We need the strain along [0001] under uniaxial stress that brings the band gap of AlGaIn2O6 (P-6m2) to 1.482 eV, within 0.005 eV. Runs are made with PBEsol in SIESTA 5.4.2. Structures were not relaxed in these runs. They had been relaxed earlier with PBE. Runs are possible at 0, +1, +2 and +3 % only.

At 0 %, the first calculation gives 1.514 eV. The first run used a setting at the end of the range. Its result was too high. Only settings on one side remain. The next run uses +1 %. It gives 1.481 eV. The result is close enough to 1.482 eV. The search ends here, after two runs. By interpolation, the setting for exactly 1.482 eV is about +0.97 %.